Goal: a mean nearest-neighbour distance of 2.219 Å for InBSbP (R3m), within 0.002 Å, set by biaxial strain in the (0001) plane. All runs are r2SCAN+rVV10 calculations in VASP. Runs are possible only at -1.5, 0, +1.5 and +3 %.

The first run, at -1.5 %, gives 2.181 Å. Stretching a crystal usually moves its atoms apart. As the value is too low, 0 % is the next setting to try. It gives 2.194 Å. The last two runs, joined by a straight line, meet the target at roughly +2.9 %. The next run is at +3 %: 2.218 Å. This is close enough to 2.219 Å. The search is complete.

Below, the runs appear in the order in which they were made, with their results.

```
strain (%)	mean nearest-neighbour distance (Å)
-1.5	2.181
0	2.194
3	2.218
```